# Finding the biaxial strain in the (0001) plane at which La2ScAlO6 (R-3) has the density we want

The goal is a density of 6.00 g/cm³ for La2ScAlO6 (R-3), within 0.01 g/cm³. We look for the biaxial strain in the (0001) plane that gives it. The runs use SevenNet-l3i5+D3(BJ) in SevenNet 0.13.0. There are runs at -0.8, 0, +0.8 and +1.6 %. Those are the only settings we can use.

The first run is at 0 %. It gives 6.13 g/cm³. The value came out too high. What we know is that stretching a crystal usually lowers its density. So +0.8 % is the sensible next step. It gives 6.06 g/cm³. A linear estimate from the last two points puts the target near +1.49 %. We run at +1.6 %, the closest available setting. That gives 6.00 g/cm³. That is close enough to the target. The search took three runs.